We searched 10 crystals that contain potassium for a minimum direct gap of 1.909 eV within 0.300 eV, calculating one candidate at a time with G0W0@PBE in VASP 6.6.1. All crystal structures had been relaxed with PBEsol before these calculations.

Each candidate with its known mean atomic mass:

```
candidate	structure	mean atomic mass (u)
KNa2AlF6	Fm-3m	22.6
KMgSb	P4/nmm	61.7
K2AgCl3	P-3m1	48.7
K2HF	P4/mmm	24.6
K2O	antifluorite	31.4
CsK2Sb	Heusler	83.2
KCNO	R3m	20.3
KLaS2	R-3m	60.5
KLaTi2O6	Amm2	37.0
KNaMgF4	I4mm	23.2
```

Among crystals that contain potassium, a higher mean atomic mass has mostly gone with a smaller minimum direct gap in earlier results. The choice follows this.

1. The search begins with KNaMgF4, at 10.326 eV.
2. Above the target, hence CsK2Sb next, whose mean atomic mass of 83.2 u is higher. Result: 1.917 eV.

The target, 1.909 eV, is met within tolerance, so the search ends with this crystal after two runs.